# Determination of the pressure at which SnS2 (CdI2 type) attains a prescribed volume per atom

It is asked at which pressure the volume per atom of SnS2 (CdI2 type) reaches 20.9 Å³, within 0.1 Å³. The question is answered by calculations with LDA in SIESTA. The settings open to calculation are restricted to 0, 1.5, 3, 4.5 and 6 GPa.

At 0 GPa, the first run yields 21.7 Å³. The value obtained so far is too high. Since pressure lowers the volume per atom, the next run is made at 1.5 GPa, which gives 20.9 Å³. This value lies within the tolerance of the target, so the search is concluded after two runs.